# A scan over the biaxial strain in the (100) plane to reach a wanted density for Ga2Ru (Fddd)

Using UPET with PET-OMAD-S, we search for the biaxial strain in the (100) plane at which Ga2Ru (Fddd) has a density of 9.733 g/cm³, to within 0.020 g/cm³. Runs can be done at -2, -1, 0, +1 and +2 %, but not at any setting in between or beyond.

We start at +2 % and get 9.369 g/cm³. So far the value is too low. Since stretching a crystal usually lowers its density, the next setting to try is +1 %, which gives 9.491 g/cm³. From a straight line through the two latest results, the target should be reached at about −1.0 %. Running at −1 %, the nearest option, gives 9.740 g/cm³. That is close enough to the target of 9.733 g/cm³, so the search ends after three runs.